## Target strain normal to the plane for La2WO6 (I-42m): search over biaxial strain in the (001) plane

Calculations with PBEsol in VASP 6.6.1 are used to determine the biaxial strain in the (001) plane at which the strain normal to the plane of La2WO6 (I-42m) equals −2.27 %, within 0.20 %. Calculations are available only at the following settings: -2, -1, +1 and +2 %.

Starting at −2 %, the calculation returns 2.04 %.

It is known that a crystal that is stretched in a plane usually gets thinner across it. As the value was too high, the search moved to +1 %, and the result was −1.09 %.

The linear estimate from the last two runs is about +2.1 %. The run is made at +2 %, the nearest available setting, and gives −2.16 %.

The deviation from the target is within the tolerance. The search therefore ends.